Which of these 10 crystals of space group P4/m reaches a bulk modulus of 119 GPa within 5 GPa? Running them in turn with SevenNet-0 in SevenNet. Below is the mean nearest-neighbour distance for every candidate, taken from earlier calculations.

```
candidate   mean nearest-neighbour distance (Å)
In5Ni4Cu                                  2.709
La4InGe4Sn                                2.898
La4InSi4Sn                                2.823
Sr2HfSnO6                                 2.194
Al5Co4Ni                                  2.467
Rb4BrClF2                                 2.936
HfSnPb2O6                                 2.206
MnFeMo4B4                                 2.151
LaCeB4C4                                  1.787
Sr2HfTiO6                                 2.134
```

We pick using a trend seen before in crystals of space group P4/m. Those with a larger mean nearest-neighbour distance mostly have a lower bulk modulus. The trend is not assumed beyond crystals of space group P4/m. Began with LaCeB4C4, which gives 145 GPa. The value is too high. With a larger mean nearest-neighbour distance of 2.134 Å, Sr2HfTiO6 is next and gives 162 GPa. Sr2HfTiO6 breaks the trend. Cannot rely on mean nearest-neighbour distance alone. Search goes on. Over target, so larger mean nearest-neighbour distance next. Candidate Al5Co4Ni, mean nearest-neighbour distance 2.467 Å. Result: 182 GPa. Wrong direction with Al5Co4Ni, despite its mean nearest-neighbour distance. Keep searching. Over target, so larger mean nearest-neighbour distance next. Candidate La4InSi4Sn, mean nearest-neighbour distance 2.823 Å. Result: 60 GPa. Linear estimate for mean nearest-neighbour distance: 2.651 Å. In5Ni4Cu is closest among those left, with 2.709 Å. Value 122 GPa. This is the crystal we were looking for. The search ends.